## Locating a prescribed band gap among crystals that contain aluminium

Which of 13 crystals that contain aluminium has a band gap of 2.29 eV, to within 0.20 eV? To answer this, candidates are calculated one after another with HLE17, using VASP. The geometries were not relaxed in the present calculations. They had been relaxed earlier with r2SCAN. The search can draw on the mean atomic mass, which is known for each candidate and listed below.

```
candidate,mean atomic mass (u)
ScAlSb2O6 (R3m),41.1
AlIn2BiAs2 (Cm),102.6
Al3Sb2As4P (Imm2),65.5
Al4P3N (Amm2),26.9
AlAgO2 (P6_3/mmc),41.7
Al3GaInN5 (R3m),33.6
Al4SbP3 (Amm2),40.3
AlIn2As2P (Cm),72.9
AlAgS2 (I-42d),49.7
AlGa2SbAs2 (P3m1),73.0
Al3GaInAs5 (R3m),64.0
Al2O3 (R-3c),20.4
AlAs (P4_2/mnm),51.0
```

Among crystals that contain aluminium, earlier results indicate that a higher mean atomic mass mostly goes with a smaller band gap. The selection of candidates is guided accordingly. The search started from ScAlSb2O6, for which the calculated band gap is 3.96 eV. As the value is too high, the search moved to a higher mean atomic mass, taking Al3GaInAs5 (64.0 u). The outcome was 0.74 eV. A straight line through the last two results places the target at a mean atomic mass of about 53.0 u. Of the remaining candidates, AlAs comes nearest, at 51.0 u, and it gave 2.19 eV. This identifies the crystal sought, and no further candidates need to be examined.